Among 12 crystals that contain tungsten, we look for a maximum zone-centre phonon frequency without LO shift of 411.0 cm⁻¹, within 20.0 cm⁻¹. Calculations with rVV10 in the unnamed code handle one candidate at a time. The following table lists the known mean atomic mass of each candidate:

| candidate | structure | mean atomic mass (u) |
|---|---|---|
| PtWTe4 | P2/m | 148 |
| W2MoO6 | P3m1 | 62 |
| WMoTe2Se2 | P-6m2 | 115 |
| W3MoO8 | P-6m2 | 65 |
| WMoTe4 | Pmma | 132 |
| W2Te3Se | P3m1 | 138 |
| WMoTe4 | Cmm2 | 132 |
| WMoS4 | P-6m2 | 68 |
| WMoTe2S2 | Cm | 100 |
| WMoO6 | Pm | 47 |
| W2Mo2Se3S5 | P3m1 | 80 |
| WMoTe4 | Pmmn | 132 |

Earlier results for crystals that contain tungsten show a pattern. Those with a higher mean atomic mass mostly have a lower maximum zone-centre phonon frequency without LO shift. That helps steer the search. We start with W2MoO6. The calculation gives 697.2 cm⁻¹. That is too high, so the next candidate should have a higher mean atomic mass. The choice is WMoTe2S2, whose mean atomic mass is 100 u. It gives 375.1 cm⁻¹. The result falls short. We turn to a crystal with a lower mean atomic mass: W2Mo2Se3S5, at 80 u. Its result is 419.9 cm⁻¹. The result falls within the tolerance. This is the crystal the search set out to find.